Tuning the volume per atom of LaAlO3 (R-3c) by biaxial strain in the (0001) plane

At which biaxial strain in the (0001) plane does LaAlO3 (R-3c) reach a volume per atom of 11.41 Å³, within 0.03 Å³? We answer this with r2SCAN calculations in VASP. Runs can only be done at 0, +1, +2 and +3 %.

We start at 0 % and obtain 10.88 Å³. It is known that stretching a crystal usually gives it more volume. As the current value is too low, the search moves to +2 % and obtains 11.22 Å³. Next, a linear estimate: about +3.1 %. The nearest available setting is +3 %, and it gives 11.40 Å³. Since this falls within the tolerance, no further run is needed.